Goal: find the thickness of a film with (11-20) faces that brings the surface energy of Si2GeC (P3m1) to 0.570 J/m² within 0.020 J/m², using PBE calculations in VASP 6.6.1. I can run the calculation at 5.2, 6.9, 8.7 and 10.4 Å and at no other setting.

My first setting was 8.7 Å, which gives 0.219 J/m².

The value is below the target. With only one point I cannot tell which way to move, so I ran a second calculation at 5.2 Å, which gives 0.569 J/m².

This value is acceptable, and I stopped the search.